A screen of crystals that contain gallium by minimum direct gap

Among 11 crystals that contain gallium, we look for one with a minimum direct gap of 4.62 eV, within 0.20 eV, calculating each candidate separately with r2SCAN in VASP 6.6.1. The structures used here come from an earlier relaxation with PBE. Each candidate is listed here with its mean atomic mass, which needs no new calculation.

| candidate | structure | mean atomic mass (u) |
|---|---|---|
| AlGaS3 | R32 | 38.58 |
| ScAlGa2O6 | R3 | 30.74 |
| AlGaInSb3 | Cm | 96.13 |
| AlGa2InP4 | Cm | 50.64 |
| Al3Ga3AsP5 | Pmm2 | 43.33 |
| Al6GaAs7 | R3m | 54.00 |
| AlGaSe3 | R32 | 66.72 |
| Al3GaO6 | R-3 | 24.67 |
| Sc2AlGaIn2N6 | Pm | 41.69 |
| AlGa2InSe6 | Cm | 75.51 |
| AlGa2As3 | P6_3mc | 65.20 |

The choice here is guided by earlier results for crystals that contain gallium: a higher mean atomic mass mostly comes with a smaller minimum direct gap. We start with Al6GaAs7, which gives 1.64 eV. This is too low, so a crystal with a lower mean atomic mass is tried next: Al3GaO6, whose mean atomic mass is 24.67 u. It gives 5.49 eV. A linear estimate from the last two results places the target near a mean atomic mass of 31.30 u. The closest remaining candidate is ScAlGa2O6 (30.74 u), which yields 4.60 eV. The result is close enough to 4.62 eV, so this crystal is the one the search was looking for.